Aim: find the biaxial strain in the (0001) plane at which Co3PdSi3Ge (R3) has a volume per atom of 12.01 Å³, within 0.02 Å³, using PBE in the unnamed plane-wave code. Calculations can be done at -1, 0, +1 and +2 % and at no other settings.

The first run, at 0 %, gives 12.14 Å³. Because stretching a crystal usually gives it more volume, a value that is too high points to −1 % as the next setting. It gives 12.00 Å³. This is within tolerance of the target, so the search ends.